One at a time, candidates from 10 crystals that contain gold are calculated with EAM in LAMMPS, until one shows a Debye temperature of 243.3 K within 3.0 K. The table below gives the mean atomic mass of every candidate, which is known in advance.

```
candidate   structure  mean atomic mass (u)
Ag3Au2           R-3m                 143.5
CuAu           P4/mmm                 130.3
Ni2AgAu          P2/m                 105.6
AgAu3Pd2         C2/m                 151.9
Ag6Au7           R-3m                 155.8
Au5Mo           P-3m1                 180.1
CoCuAu2Pd2         Pm                 121.5
AgAuPt           C2/c                 166.6
FeAu7           Fm-3m                 179.3
Au7Pt           Fm-3m                 196.7
```

Earlier results for crystals that contain gold show that those with a higher mean atomic mass mostly have a lower Debye temperature. This guides the choice of the next candidate. For the first candidate, Au5Mo, the result is 158.3 K. Too low, so CoCuAu2Pd2 is tried next, with a lower mean atomic mass of 121.5 u. Its result is 244.2 K. This is the crystal the search was looking for, found after two runs.